Calculations with r2SCAN in VASP 6.6.1 determine the biaxial strain in the (010) plane that brings the in-plane stress of Si2Ge7Sn3 (Cm) to 1.459 GPa within 0.300 GPa. Of all settings, only -2, -1, +1 and +2 % can be used for runs.

At −2 % the value is −3.162 GPa.

The value so far is too low. Since more stretching needs more tensile stress, the next setting is −1 %, which gives −1.530 GPa.

By a straight line through the last two runs, the target lies at about +0.8 %. Run at +1 %, the nearest available: 1.487 GPa.

The search is complete after three runs, as this result lies within tolerance.

Each run above, listed in sequence:

\begin{tabular}{lr}
\hline
strain (\%) & in-plane stress (GPa) \\
\hline
-2 & -3.162 \\
-1 & -1.530 \\
1 & 1.487 \\
\hline
\end{tabular}